The aim is to find the biaxial strain in the (001) plane at which Re2MoSe4 (P1) attains an in-plane stress of 1.78 GPa, to within 0.20 GPa. Calculations with PBEsol in VASP 6.6.1 provide the answer. We restrict the runs to -1.6, -0.8, +0.8 and +1.6 %, and no intermediate settings are computed.

A first run at -0.8 % returns -1.33 GPa. The search now has a value that is too low. Because more stretching needs more tensile stress, it turns to +1.6 %, and this run produces 2.17 GPa.

The target sits between the values at -0.8 % and +1.6 %. The intermediate setting +0.8 % gives 1.16 GPa. No available setting meets the target. The target of 1.78 GPa lies between the results for +0.8 % and +1.6 %, which are neighbours, and +1.6 % comes closest with 2.17 GPa. Linear interpolation between them places the target near +1.29 %.